This search asks which of 13 crystals of space group P-6m2 that contain ruthenium reaches a volume per atom of 12.85 Å³, with a tolerance of 0.30 Å³. The calculations use PET-OMAD-S in UPET and treat the candidates one by one.

We already know the mean atomic mass for all candidates, and it is listed below.

| candidate | mean atomic mass (u) |
|---|---|
| Ru6WMo | 110.8 |
| La2Ru6SiGe3 | 94.2 |
| IrRu | 146.6 |
| LaRu3SiSb | 98.7 |
| HfRuN2 | 76.9 |
| ZrNb2RuN4 | 54.3 |
| TiRuWC | 86.2 |
| NbRuCN | 55.0 |
| NiRu3 | 90.5 |
| PtRu5 | 116.7 |
| TiTaRu2 | 107.7 |
| PtRu3 | 124.6 |
| HfRuWC | 118.9 |

For crystals of space group P-6m2 that contain ruthenium, earlier results suggest that a higher mean atomic mass usually goes together with a larger volume per atom. This gives us a useful hint about which candidate to try next.

Our first choice is LaRu3SiSb. Its volume per atom turns out to be 18.01 Å³. This is too high, so we next try a crystal with a lower mean atomic mass: ZrNb2RuN4, whose mean atomic mass is 54.3 u. It gives 10.59 Å³. Estimate by straight line: mean atomic mass ≈ 67.8 u. Next HfRuN2 (76.9 u): 10.58 Å³. The rule of thumb did not work for HfRuN2, whose result lies further from the target. The mean atomic mass is evidently not the whole story, and we keep searching. Since the result is too low, the next candidate should have a higher mean atomic mass. La2Ru6SiGe3, at 94.2 u, gives 16.95 Å³. From a linear estimate based on the last two results, the target lies at a mean atomic mass of about 83.1 u. Among those left, TiRuWC is nearest (86.2 u) and gives 12.43 Å³. A linear estimate from the last two results gives a mean atomic mass of about 86.9 u. The closest remaining candidate is NiRu3, at 90.5 u. The result is 12.72 Å³. This crystal therefore meets the target of 12.85 Å³ within the tolerance, and the search stops after six runs.